**Candidates for a given volume per atom among crystals that contain gadolinium**

Among 13 crystals that contain gadolinium, a crystal with a volume per atom of 13.7 Å³, within 0.3 Å³, is sought. Candidates are calculated one after the other with PBE+U in VASP 6.6.1.

Known values of the mean atomic mass are available for every candidate, as listed here.

```
candidate     structure  mean atomic mass (u)
GdZrCo12P7          P-6                  55.8
GdPt4Ge12          Im-3                 106.4
GdLuRu2C4          Pmma                  72.8
Gd2Ga2Fe15C3       R-3m                  60.3
La2Gd2Ni3O10     I4/mmm                  54.6
GdMn6Sn6         P6/mmm                  92.2
Gd3GaCo3           Cmcm                 102.6
Gd3MnSi2B5         Cmcm                  57.9
GdGaB4             Cmmm                  45.0
Gd2OsRe3       P6_3/mmc                 177.2
Gd3YFe4O12           Pm                  48.8
KGdBeF6          P2_1/m                  35.5
Sr2GdSbO6         Fm-3m                  55.0
```

For crystals that contain gadolinium, it is known from earlier results that a higher mean atomic mass mostly goes with a larger volume per atom. Candidates are chosen with this in mind. A first calculation was made for GdMn6Sn6, giving 17.9 Å³. That is too high, so the next candidate should have a lower mean atomic mass: GdGaB4, with a mean atomic mass of 45.0 u. It gives 10.8 Å³. From a straight line through the last two points, the target is expected at a mean atomic mass of about 64.3 u. The run was made for Gd2Ga2Fe15C3, whose mean atomic mass of 60.3 u is closest, giving 12.5 Å³. Drawing a straight line through the last two results gives a mean atomic mass of about 71.1 u for the target. Among those left, GdLuRu2C4 (72.8 u) is nearest, and it yielded 13.6 Å³. The target of 13.7 Å³ is met by this crystal, so the search is ended here.